The question here is which pressure gives Si11Sn (C222) a lattice parameter c of 20.862 Å, within 0.040 Å. We calculate the lattice parameter c with PBEsol, using VASP 6.6.1. We can only run the calculations at 0, 3, 6 and 12 GPa.

The search starts at 0 GPa, where the result is 20.966 Å.

The current value is too high, and pressure usually shortens the lattice parameters. The next setting is therefore 6 GPa. It returns 20.598 Å.

Drawing a straight line through the last two results, we place the target at about 1.7 GPa. At 3 GPa, the nearest setting we can use, the result is 20.766 Å.

The search ends here without a setting that works. Between 0 GPa and 3 GPa the result crosses 20.862 Å, but both values fall outside the tolerance. Of the two, 3 GPa comes closest with 20.766 Å. A straight line between them hits the target at roughly 1.6 GPa.